The goal is a lattice parameter b of 3.1492 Å, with a tolerance of 0.0300 Å. We go through 12 crystals of space group Pm that contain germanium one at a time and calculate the lattice parameter b with PBEsol in CP2K 2026.2.

The following table gives the mean atomic mass of the candidates, known before the search.

| candidate | mean atomic mass (u) |
|---|---|
| Ni2Pt2Si3Ge | 83.1 |
| Pt4Si3Ge | 117.2 |
| NiPt3Si3Ge | 100.1 |
| CoPd3Si2Ge2 | 72.5 |
| HfTa3Si2Ge2 | 115.3 |
| CoRu3Si2Ge2 | 70.4 |
| Ni3PdSi3Ge | 54.9 |
| CoNi3Si2Ge2 | 54.6 |
| HfSi4GeN8 | 34.0 |
| Pd2Pt2Si3Ge | 95.0 |
| CoPt3Si2Ge2 | 105.7 |
| Ni2Pd2Si3Ge | 60.9 |

For crystals of space group Pm that contain germanium, earlier results indicate that the mean atomic mass and the lattice parameter b mostly rise together. The search therefore picks candidates by their mean atomic mass. First, we calculate CoRu3Si2Ge2 and obtain 2.9912 Å. The result lies below the target. We move to a higher mean atomic mass and take Ni2Pt2Si3Ge (83.1 u), which yields 3.5028 Å. Joining the last two results by a straight line gives a mean atomic mass of roughly 74.3 u. We take CoPd3Si2Ge2 (72.5 u), the nearest candidate left, and obtain 3.4518 Å. No untried candidate has mean atomic mass between 70.4 u and 72.5 u, which is where the results and the search rule place the wanted crystal. The search therefore ends here. The closest value comes from CoRu3Si2Ge2, with 2.9912 Å.